**Matching a target formation energy within a set of crystals of space group F-43m**

The task is to find, among 12 crystals of space group F-43m, a crystal with a formation energy of -3.1211 eV/atom, within 0.1000 eV/atom. Each candidate is calculated in turn with SevenNet-0 in SevenNet.

Earlier work has given us the mean nearest-neighbour distance for all candidates, shown in the following table.

| candidate | mean nearest-neighbour distance (Å) |
|---|---|
| SrDyMgSbO6 | 2.19 |
| TaNbW4 | 2.80 |
| Zn2GaPt | 2.71 |
| Mn2AlCo | 2.49 |
| TaNbMo4 | 2.79 |
| TaNbCr4 | 2.60 |
| NbCo4W | 2.50 |
| AlNiCuAg | 2.60 |
| ZrHfSnPbO6 | 2.25 |
| TiNiCu2 | 2.54 |
| MgZnAl4O8 | 1.94 |
| BaSrDyTaO6 | 2.23 |

In earlier results for crystals of space group F-43m, mean nearest-neighbour distance and formation energy mostly rise together: a larger mean nearest-neighbour distance tends to mean a higher formation energy.

The first candidate is Zn2GaPt, with a formation energy of -0.2954 eV/atom. That is too high, so the next candidate should have a smaller mean nearest-neighbour distance: BaSrDyTaO6, with 2.23 Å. It gives -3.1902 eV/atom. That matches the target of -3.1211 eV/atom, so this is the crystal we were looking for, found after two runs.